Using r2SCAN+rVV10 in VASP, we calculate the minimum direct gap of 14 crystals that contain aluminium one by one until a value of 1.3 eV, within 0.2 eV, is found. The mean nearest-neighbour distance of each candidate is known from earlier calculations and is listed below.

\begin{tabular}{lrr}
\hline
candidate & structure & mean nearest-neighbour distance (Å) \\
\hline
AlBN2 & C2/m & 1.531 \\
LiAlO2 & I4\_1/amd & 1.892 \\
AlB2N3 & P-3m1 & 1.588 \\
InAlSb2 & P-4m2 & 2.717 \\
GaAlP2 & P-4m2 & 2.360 \\
AlAs & wurtzite & 2.451 \\
AlSb & wurtzite & 2.668 \\
AlN & rock salt & 2.015 \\
Y2AlBN4 & Cm & 1.773 \\
AlBiO3 & P3m1 & 1.998 \\
K2Al2Sb2O7 & P-3m1 & 1.948 \\
Al2SbP & P-4m2 & 2.472 \\
Cs2Al2Sb2O7 & P-3m1 & 1.992 \\
AlGaSbP & Pmm2 & 2.461 \\
\hline
\end{tabular}

Earlier results for crystals that contain aluminium link a larger mean nearest-neighbour distance to a smaller minimum direct gap in most cases, and the candidates are chosen accordingly. As the first candidate, InAlSb2 has a minimum direct gap of 1.0 eV. This is below the target, so a crystal with a smaller mean nearest-neighbour distance is next: AlSb, with 2.668 Å. It gives 1.4 eV. The value for AlSb, 1.4 eV, meets the target of 1.3 eV after two runs.